## Which pressure gives SrTe (rock salt) the wanted Poisson's ratio

This entry searches for the pressure at which SrTe (rock salt) has a Poisson's ratio of 0.253, within 0.001. All runs use PBEsol in Quantum ESPRESSO. Runs are available only at 0, 0.5, 1 and 2 GPa.

First run: 2 GPa, giving 0.269. Since the first value was too high and came from an end setting, the search can only move one way. It moves to 0.5 GPa, which gives 0.253. This is within the tolerance. The search ends.